Which biaxial strain in the (001) plane brings the electronic permittivity of Cs2BrCl (P4/mmm) to its target value

We have been determining, by calculation with PBEsol in Quantum ESPRESSO 7.5, which biaxial strain in the (001) plane gives Cs2BrCl (P4/mmm) an electronic permittivity of 3.13 to within 0.01. Only the settings -3, -1.5, 0, +1.5 and +3 % were available for runs, and no values between them have been computed.

A first run at +3 % yielded 2.99. Since the first result was too low and had come from a setting at the edge of the range, every remaining candidate lay on a single side of it. The search moved to +1.5 %, and this run gave 3.04. The last two runs, joined by a straight line, point to about -1.2 %. At -1.5 %, the nearest setting we could use, the calculation gave 3.13. That is close enough to the target of 3.13, and no further runs were needed.